# Searching crystals that contain lutetium for a wanted band gap

Our aim was to find a candidate among 9 crystals that contain lutetium with a band gap within 0.20 eV of 3.51 eV. The calculations were done one crystal at a time in FLEUR MaX-R8.1 with PBE. For every candidate the mean atomic mass is already known, and we list it here.

```
candidate	structure	mean atomic mass (u)
LuY3O6	R3	53.77
LuMn6Sn6	P6/mmm	93.60
Lu2CdHg	Heusler	165.74
Lu2In3N5	Immm	76.44
Lu2ScCd9	P-3m1	117.22
LaLuAl2O6	R32	46.38
LuGaO3	R32	58.54
LuScO3	P3m1	53.58
LuAlO3	I4/mcm	49.99
```

To pick candidates, we used a trend from earlier results for crystals that contain lutetium. There, a higher mean atomic mass mostly comes with a smaller band gap. For LuGaO3, our first candidate, we get a band gap of 2.77 eV. This is lower than we want, so we went to LuAlO3, whose mean atomic mass of 49.99 u is lower. We get 4.05 eV. The linear estimate from the last two results is a mean atomic mass of about 53.60 u. We chose LuScO3, the nearest of those left at 53.58 u, and got 3.52 eV. That is close enough, so this is the one.